## Solving for share of Ti replaced by Ta: the bulk modulus of TiB2 (P6/mmm)

For TiB2 (P6/mmm), we search for the share of Ti replaced by Ta at which the bulk modulus equals 263.86 GPa within 3.00 GPa. All runs use PBEsol in VASP 6.6.1. Only 0, 33.3, 66.7 and 100 % are available as settings for the runs.

The search begins at 100 %, which gives 319.92 GPa. We start at the end of the available settings, and the value comes out too high. The remaining settings all lie on one side, so we take 66.7 % next and find 303.64 GPa. The value approaches the target without reaching it, so we run at 33.3 %. The result is 285.13 GPa. We continue in the same direction to 0 % and get 265.55 GPa. That is close enough to the target 263.86 GPa, and the search ends. It takes four runs in total.